To find which of 13 crystals of three elements reaches a Debye temperature of 207.37 K (within 10.00 K), I calculated candidates one after the other using SevenNet-0 in SevenNet. The table gives the mean atomic mass, known beforehand, for each candidate.

| candidate | structure | mean atomic mass (u) |
|---|---|---|
| Mg5Sn2O7 | C2/m | 33.64 |
| In4SbP3 | Amm2 | 84.25 |
| CoPt3Si4 | P2_1/m | 94.56 |
| CaCu2Se2 | P-3m1 | 65.02 |
| In7Sb2P5 | R3m | 85.87 |
| AlRu2Si | P4/mmm | 64.30 |
| Na3ICl2 | C2/c | 44.46 |
| HfZnO3 | R-3 | 58.37 |
| BSbO4 | P3_121 | 32.76 |
| Mg2SeS | R-3m | 39.91 |
| Zn2CuO3 | Cm | 40.38 |
| TaRuO4 | P2_1/c | 57.67 |
| HfSi2C3 | P3m1 | 45.12 |

For crystals of three elements, previous results suggest that the mean atomic mass and the Debye temperature mostly move in opposite directions. Candidates with a higher mean atomic mass should therefore have a lower Debye temperature, and I chose on that basis.

1. First up was In7Sb2P5, with a result of 194.09 K.
2. The value was below the target. Going to a lower mean atomic mass meant In4SbP3, at 84.25 u, which gave 206.10 K.

That matches the target of 207.37 K, so the search among the crystals ended here after two runs.